Screening crystals of space group P4/mmm for a target density

Which of 13 crystals of space group P4/mmm has a density of 10.13 g/cm³ within 0.30 g/cm³ is determined by PBE calculations in the unnamed code, one candidate at a time.

For all candidates, the mean atomic mass is known beforehand:

```
candidate	mean atomic mass (u)
ZnSbO	67.7
Zn2Sn5N	92.3
SrMo	91.8
Fe4Ni4H	51.0
TiPt5	170.5
B2N3O	13.3
BiS4	67.4
La	138.9
AlBN	17.3
GaB3	25.5
TiRu4Ge	87.5
GeSb3O2	78.3
TaMo4	113.0
```

For crystals of space group P4/mmm, earlier results show mean atomic masses and densities rising together in most cases, and the choice of candidates follows this. The first candidate is TiPt5, with a density of 17.21 g/cm³. Since the value exceeds the target, TiRu4Ge follows, with a lower mean atomic mass (87.5 u) and a result of 10.19 g/cm³. The result is within tolerance, and the search ends with this crystal after two runs.